The aim is to find the biaxial strain in the (001) plane at which Mg2SiSnN4 (I-4) has a volume per atom of 11.975 Å³, within 0.020 Å³. Each run is a PBEsol calculation in VASP. No settings other than -3, -2, -1 and 0 % can be run.

The search begins at 0 %, which gives 12.203 Å³. Stretching a crystal usually gives it more volume. With the value too high, −2 % is the next setting, and it yields 12.037 Å³. A linear estimate from the last two runs puts the target near −2.7 %. The next run is at −3 %, the closest setting available, and gives 11.937 Å³. Result: no setting within tolerance. Best available is −3 % at 11.937 Å³. The target of 11.975 Å³ falls between −3 % and −2 %, and a linear fit between them gives about −2.6 %.

For reference, the runs described so far, in the order they were made:

\begin{tabular}{lr}
\hline
strain (\%) & volume per atom (Å³) \\
\hline
0 & 12.203 \\
-2 & 12.037 \\
-3 & 11.937 \\
\hline
\end{tabular}